The aim is to find the share of Zn replaced by Mg at which the bulk modulus of Zn5CdSe6 (P3m1) reaches 67.9 GPa, to within 0.8 GPa. This is answered with LDA calculations in the unnamed plane-wave code. Calculations can be run only at the following settings: 0, 20, 60, 80 and 100 %.

At 60 %, the starting point, the result is 57.1 GPa. Since the result falls short of the target and one run alone cannot indicate the direction, a second run at 0 % is made. This gives 68.0 GPa. The result is within tolerance, which concludes the search. By interpolation between the calculated points, the value would equal 67.9 GPa at roughly 0.6 %.